## Crystals of space group C2 that contain oxygen: finding a match for a target transverse speed of sound

Out of 9 crystals of space group C2 that contain oxygen, which one has a transverse speed of sound of 3.362 km/s, within 0.050 km/s? We calculate transverse speed of sound one candidate at a time with MACE-MPA-0 in MACE.

For each candidate, the mean nearest-neighbour distance is already known from earlier calculations, as shown in the table.

| candidate | mean nearest-neighbour distance (Å) |
|---|---|
| LaY2ScSi4O14 | 1.752 |
| Na4IrRuO6 | 2.137 |
| Li4VSbO6 | 2.058 |
| GeC2O6 | 1.429 |
| Lu3Y3Ta2O14 | 2.092 |
| TaNb3Ga4O16 | 1.950 |
| ScAlSi2O7 | 1.705 |
| Mg3ZnSi4O12 | 1.714 |
| Sc2B2S5O | 1.796 |

For crystals of space group C2 that contain oxygen, a larger mean nearest-neighbour distance has mostly gone with a lower transverse speed of sound in earlier results, so that's a useful guide here.

Our first calculation is for ScAlSi2O7, and it gives 4.676 km/s.

The value being too high, the search turns to Na4IrRuO6, which has a larger mean nearest-neighbour distance (2.137 Å). Its calculated value is 2.826 km/s.

From a straight line through the last two results, the target sits at about 2.012 Å in mean nearest-neighbour distance. Nearest of the remaining candidates is Li4VSbO6 (2.058 Å), which gives 3.373 km/s.

That matches the target of 3.362 km/s within the tolerance, so this crystal is the one we wanted.